## Finding a target maximum zone-centre phonon frequency without LO shift among crystals of three elements

Among 8 crystals of three elements, one is sought whose maximum zone-centre phonon frequency without LO shift lies within 30 cm⁻¹ of 598 cm⁻¹. Candidates are calculated one after the other, using PBEsol in VASP 6.6.1.

Below is the mean nearest-neighbour distance for every candidate. These values were calculated earlier.

| candidate | structure | mean nearest-neighbour distance (Å) |
|---|---|---|
| Ca2NbO4 | I4/mmm | 2.05 |
| NbInS2 | P-6m2 | 2.53 |
| KClO3 | R3m | 1.77 |
| Zn4Te3Se | P3m1 | 2.56 |
| Al2InP3 | P3m1 | 2.39 |
| NiAg5Sn2 | Pmm2 | 2.80 |
| NiCu2Ru | P4/mmm | 2.51 |
| Si4SnC5 | P3m1 | 1.90 |

The choice is guided by earlier results for crystals of three elements. In these, a larger mean nearest-neighbour distance mostly comes with a lower maximum zone-centre phonon frequency without LO shift.

The first run is for NiCu2Ru. Its maximum zone-centre phonon frequency without LO shift is 265 cm⁻¹.

Below the target. The search turns to Si4SnC5, whose mean nearest-neighbour distance is 1.90 Å, a smaller value. Its result is 915 cm⁻¹.

Above the target. The search turns to Al2InP3, whose mean nearest-neighbour distance is 2.39 Å, a larger value. Its result is 437 cm⁻¹.

This is too low. A crystal with a smaller mean nearest-neighbour distance is next: Ca2NbO4, with 2.05 Å. It gives 687 cm⁻¹.

Search closed without a match after four runs. The results so far and the search rule put the wanted mean nearest-neighbour distance between 2.05 Å and 2.39 Å. No untried candidate has a mean nearest-neighbour distance in that interval. The closest result was that of Ca2NbO4, at 687 cm⁻¹.